Goal of this search: a maximum zone-centre phonon frequency without LO shift of 1560 cm⁻¹ for KCuH3 (I4/mcm), with a tolerance of 2 cm⁻¹. The setting varied is biaxial strain in the (001) plane. Calculations use PBE in VASP 6.6.1. Only a limited set of settings is available. It consists of -1.5, 0, +1.5 and +3 %.

The search begins at 0 %, with a result of 1537 cm⁻¹.

This falls short of the target. A single point cannot show the way. At +3 %, the second run gives 1560 cm⁻¹.

It meets the tolerance. In total the search took two runs.